Finding the share of Te replaced by S that gives In3Sb3Te8Se (Cm) a chosen lattice parameter a

At which share of Te replaced by S does the lattice parameter a of In3Sb3Te8Se (Cm) come to 21.856 Å, within 0.080 Å? The following runs with PBE+D3(BJ) in VASP settle this. The workflow can run calculations only at 0, 37.5, 50, 75 and 100 %.

The search begins with a run at 100 %, which gives 20.144 Å. The first run used the setting at one end of the available range, and its result was too low. That leaves only the settings on one side, so the workflow moves on to 50 %, which gives 20.841 Å. The result moved toward the target without reaching it, so the next run goes further, to 37.5 %, and gives 20.922 Å. We moved in the right direction but are not there yet. Going further, to 0 %, gives 21.820 Å. That is close enough to 21.856 Å to fall within the tolerance, and the search stops after four runs.